This brief seeks the biaxial strain in the (001) plane that brings the density of MoTeSe (P2_1/m) to 7.57 g/cm³ within 0.01 g/cm³, using PBE+D3(BJ) in VASP 6.6.1. Calculations are restricted to -1.6, -0.8, 0, +0.8 and +1.6 %, with no values in between.

A first run at 0 % yields 7.50 g/cm³. Current value: too low. As stretching a crystal usually lowers its density, the search turns to −1.6 %, which returns 7.57 g/cm³. This is within the tolerance, so the search ends.